## Screening crystals of space group Cmmm for a target shear modulus

To find which of 9 crystals of space group Cmmm has a shear modulus of 65.36 GPa within 5.00 GPa, I calculated the shear modulus for one candidate at a time with PET-OMAD-S in UPET. For each candidate, the mean nearest-neighbour distance is known from earlier work. The table lists them.

| candidate | mean nearest-neighbour distance (Å) |
|---|---|
| Ti4Al3In | 2.7843 |
| WSiGe | 2.6282 |
| Zr3Cu2Rh | 2.7952 |
| Sc7AlN8 | 2.1839 |
| Al3PtRh2 | 2.5917 |
| Sc7InN8 | 2.2149 |
| Al3Pd5 | 2.5865 |
| Ta3Nb | 2.8383 |
| Sc7GaN8 | 2.2077 |

A rule of thumb from earlier work on crystals of space group Cmmm: where the mean nearest-neighbour distance is larger, the shear modulus is mostly lower. This guides the choice here.

First up is Sc7GaN8, with a shear modulus of 149.68 GPa.

We are above the target, so I chose Al3PtRh2, which has a larger mean nearest-neighbour distance (2.5917 Å). The calculation gives 87.36 GPa.

A straight line through the last two results puts the target at a mean nearest-neighbour distance of about 2.7273 Å. Of the remaining candidates, Ti4Al3In comes nearest (2.7843 Å), and it gives 62.30 GPa.

So this crystal is the one, found after three runs.